Among 12 crystals that contain lead, one with a shear modulus of 61.50 GPa within 2.00 GPa is sought. Candidates are calculated one after the other with PBE using SIESTA 5.4.2.

The formation energy of each candidate is known from earlier calculations and is listed in the following table.

\begin{tabular}{lrr}
\hline
candidate & structure & formation energy (eV/atom) \\
\hline
SnPbBi2O6 & R-3 & -1.224 \\
SrTi2PbO6 & Fm-3m & -2.841 \\
LiPb & CsCl type & -0.279 \\
Sr2ZrPbO6 & Fm-3m & -2.567 \\
PbF2 & fluorite & -2.463 \\
PbS & rock salt & -0.641 \\
CdPbAs2 & P-4m2 & 0.040 \\
CdPbTe2 & C2/m & -0.346 \\
NbCoPb & half-Heusler & 0.118 \\
SiPb3 & P6\_3mc & 0.404 \\
CuPbO2 & P4/mmm & -0.750 \\
Ti2SnPbO6 & R-3 & -2.214 \\
\hline
\end{tabular}

For crystals that contain lead, previous results suggest that the formation energy and the shear modulus tend to move in opposite directions: those with a higher formation energy mostly have a lower shear modulus. This serves as a guide in the present search.

The first candidate is PbF2, with a shear modulus of 19.51 GPa. Since the result falls short of the target, the next candidate is chosen with a lower formation energy. This is SrTi2PbO6, with a formation energy of −2.841 eV/atom, and its calculation yields 102.75 GPa. The straight line defined by the last two results reaches the target at a formation energy of approximately −2.654 eV/atom. The next calculation is therefore made for Sr2ZrPbO6, whose formation energy of −2.567 eV/atom is closest, and gives 60.89 GPa. As this value is within the tolerance of the target, the search is concluded, and this crystal is the one sought.